Goal: find the share of Zn replaced by Pd that brings the basal-plane product of resistivity and mean free path of ZnCu (R-3m) to 7.09 ×10⁻¹⁶ Ω m², give or take 0.04 ×10⁻¹⁶ Ω m². Method: PBEsol, code: VASP 6.6.1. Only 0, 33.3, 66.7 and 100 % are available as settings for a run.

We start at 33.3 % and get 7.19 ×10⁻¹⁶ Ω m². Above target. To learn which way the value moves, we run at 100 % as well and obtain 8.92 ×10⁻¹⁶ Ω m². The value moved away from the target, so we switch sides and run at 0 %. The result is 7.08 ×10⁻¹⁶ Ω m². This is close enough to the target of 7.09 ×10⁻¹⁶ Ω m², and the search stops after three runs. For exactly 7.09 ×10⁻¹⁶ Ω m², interpolation between the runs gives about 3.0 %.